**Selection of a crystal with a target mean nearest-neighbour distance from crystals of space group P6/mmm**

The question addressed here is which of 10 crystals of space group P6/mmm has a mean nearest-neighbour distance of 2.435 Å, within 0.020 Å. The mean nearest-neighbour distance is calculated with PBE in VASP, one candidate at a time.

The mean atomic mass of each candidate is already known and is listed below.

```
candidate	mean atomic mass (u)
ZrRu3B2	69
Cs2Zn3TeN2	77
CoSi2	38
TaAl2	78
BaPd5	112
YC2	38
YGa2	76
FeGe	64
In2Bi	146
ZrFe6Ge6	66
```

In earlier results for crystals of space group P6/mmm, the mean atomic mass and the mean nearest-neighbour distance mostly rise together: a higher mean atomic mass goes with a larger mean nearest-neighbour distance. This is used to select candidates.

The first crystal calculated is In2Bi, with the result 3.255 Å. Since the value is too high, a candidate with a lower mean atomic mass follows, namely FeGe with 64 u. The calculation gives 2.480 Å. The result lies above the target. Moving to a lower mean atomic mass, the next candidate is CoSi2, at 38 u, and it gives 2.434 Å. This crystal is the one looked for, and no further candidates need to be examined.